Calculations with PBE in VASP 6.6.1 are used to find the biaxial strain in the (110) plane at which Zr2HfTi2N5 (I4/mmm) has a volume per atom of 10.851 Å³, within 0.040 Å³. Runs are available only at the following settings: -2.4, -1.2, 0, +1.2 and +2.4 %.

A first calculation at −2.4 % gives 10.759 Å³. −1.2 % is chosen next because the value is too low and stretching a crystal usually gives it more volume. The calculation returns 10.962 Å³. Between −2.4 % and −1.2 % the result passes the target of 10.851 Å³, but both values stay outside the tolerance and no further setting is available. The best result is 10.759 Å³, at −2.4 %. A straight line through the two results reaches the target at about −1.9 %.